The question here is at which thickness of a film with (100) faces the mean nearest-neighbour distance of WSiGe (I4mm) reaches 2.584 Å, within 0.003 Å. We answer it with PET-OMAD-S calculations in UPET. We were able to run the calculations at 4.9, 6.6, 8.2 and 9.9 Å, and at no other settings.

The initial setting is 9.9 Å, and it gives 2.597 Å. The starting setting was at one end of the range, and the value it produced is too high. This leaves only settings on one side to try. We therefore continue with 8.2 Å, which yields 2.592 Å. The change was in the right direction but too small, so we go on to 4.9 Å and obtain 2.489 Å. The target is enclosed by the runs at 4.9 Å and 8.2 Å. A run at 6.6 Å, between these two, yields 2.585 Å. Since this matches the target of 2.584 Å within the tolerance, no further runs are needed.